# Crystals of space group P6/mmm: screening by density

Which of 10 crystals of space group P6/mmm has a density of 5.40 g/cm³, within 0.30 g/cm³? To answer this, the density is computed for each candidate in turn, with PBE in VASP 6.6.1. The following table gives the known mean atomic mass of every candidate.

\begin{tabular}{lr}
\hline
candidate & mean atomic mass (u) \\
\hline
Na2Ta & 75.64 \\
KCd2Os3 & 139.10 \\
GaIn3As2 & 94.00 \\
Si7B & 25.93 \\
SrCo2 & 68.50 \\
Sb3Se2 & 104.64 \\
Dy2Ti & 124.29 \\
PdIr3B & 138.78 \\
Tl2Pb & 205.32 \\
YSi2 & 48.36 \\
\hline
\end{tabular}

Earlier results for crystals of space group P6/mmm show that a higher mean atomic mass mostly goes with a higher density. This tendency guided the choice of candidates. For the first candidate, Dy2Ti, the density comes out as 8.03 g/cm³. To lower the result, a candidate with a lower mean atomic mass is selected: GaIn3As2 (94.00 u), giving 5.49 g/cm³. This crystal is therefore the one sought.